### Tuning the density of W4Se5S3 (P3m1) through the biaxial strain in the (0001) plane

To find the biaxial strain in the (0001) plane that gives W4Se5S3 (P3m1) a density of 8.937 g/cm³ (within 0.030 g/cm³), I ran VASP 6.6.1 with rev-vdW-DF2 at several settings. Keep in mind that the settings are limited to -2, -1, 0, +1 and +2 %.

First I tried 0 %. The result was 8.665 g/cm³. We are too low at this point. It is known that stretching a crystal usually lowers its density. That points to -1 %, which gives 8.801 g/cm³.

A straight line through the two latest results hits the target near -2.0 %. The nearest setting is -2 %, and there the result was 8.942 g/cm³. This lies within the tolerance of the target. The search took three runs.